# Finding the share of Hg replaced by Cd at which ZnHgS2 (Cm) reaches a given volume per atom

This search looked for the share of Hg replaced by Cd that brought the volume per atom of ZnHgS2 (Cm) to 22.961 Å³, with a tolerance of 0.020 Å³, using PBE in VASP 6.6.1. Runs were possible only at the following settings: 0, 33.3, 66.7 and 100 %.

At 66.7 %, the first run gave 23.073 Å³. The value was above the target. Since one run gave no direction, a second run followed at 100 %, giving 22.956 Å³. This met the tolerance, and no further runs were needed. In total, two runs were made. Interpolating between the runs, exactly 22.961 Å³ would have been reached at about 98.6 %.